Among 11 crystals that contain tellurium, we seek one whose elastic constant C13 is 34.6 GPa, within 2.0 GPa. Calculations with PBEsol in VASP check the candidates one at a time. Past calculations have worked out the volume per atom for each of these crystals. The table below collects them.

```
candidate,structure,volume per atom (Å³)
BaPdTe,I4_1md,28.316
CdSn2Te2Se,P3m1,28.120
LiIn3P2Te2,P-4m2,28.503
ZnAl2Te4,I-4,29.959
Hf2TeN2,P-3m1,15.927
ThTeO,P4/nmm,21.041
Zn2Cd2TeSe3,P3m1,26.674
RhTe,NiAs type,19.472
CdPb3Te4,R-3m,31.700
Sn3TeSeS,P3m1,26.838
Mg3Cd3Te5Se,P3m1,32.714
```

Earlier results give a useful hint, at least for crystals that contain tellurium. The volumes per atom and elastic constants C13 mostly move in opposite directions. So a candidate with a larger volume per atom likely has a lower elastic constant C13. For Hf2TeN2, the first candidate, the elastic constant C13 is 84.2 GPa. The result is above the target. We turn to a crystal with a larger volume per atom: Zn2Cd2TeSe3, at 26.674 Å³. Its result is 35.9 GPa. That matches the target of 34.6 GPa. The search ends here, after two runs.